I search for the share of Sb replaced by As that gives Al2InB3Sb6 (Cm) a lattice parameter a of 7.011 Å (tolerance 0.020 Å), calculating with PET-OMat-S in UPET 0.3.1. The settings available to me are 0, 16.7, 50, 83.3 and 100 %, and no others.

Run 1, at 0 %, gives 7.059 Å.

With the first run at an end of the range and its value too high, only settings on one side remain. I tried 16.7 % and got 6.980 Å.

Neither 0 % nor 16.7 % gets within the tolerance of the target, although 7.011 Å lies between their results and no setting lies between them. I record 16.7 % as closest, at 6.980 Å. By linear interpolation, 7.011 Å would be reached at about 10 %.